Using MS2 in VASP, we look for a crystal with a Fermi velocity of 4.6 ×10⁵ m/s, within 0.2 ×10⁵ m/s, among 15 crystals of three elements. The candidates are calculated one by one. Before these calculations, all structures were relaxed with PBEsol.

Before starting, here is the mean atomic mass of every candidate:

```
candidate  structure  mean atomic mass (u)
Co2NCl          P3m1                 41.83
ZrWN2          P-6m2                 75.77
Ni2CuW       Heusler                 91.19
ZrInNi2      Heusler                 80.86
InBSb2          P3m1                 92.29
Cu2NCl          P3m1                 44.14
ZnSnBi2          R3m                150.51
CuAu2Sn        P-6m2                144.05
NaInO         P4/mmm                 51.27
AgHg2N        P4/mmm                130.76
NbW2Mo          Cmm2                139.13
Mn2NCl          P3m1                 39.83
TaNbC            R3m                 95.29
AlAuO2          P3m1                 63.99
Co2RhMo         P3m1                 79.18
```

For crystals of three elements, a higher mean atomic mass mostly goes with a higher Fermi velocity, according to earlier results. This helps us decide which candidate to try. For NaInO, our first candidate, the calculation gives 5.8 ×10⁵ m/s. The result is above the target. We therefore pick a crystal with a lower mean atomic mass, Mn2NCl (39.83 u), and get 2.1 ×10⁵ m/s. From a linear estimate based on the last two runs, the target should lie at a mean atomic mass near 47.56 u. The closest candidate left is Cu2NCl, with 44.14 u. Its result is 3.1 ×10⁵ m/s. The search ends here without a hit. The rule that guided it, combined with what we computed, points to a mean atomic mass somewhere from 44.14 u to 51.27 u. There is no untried candidate in that interval, so we stop. For the record, the closest result was the one for NaInO, at 5.8 ×10⁵ m/s.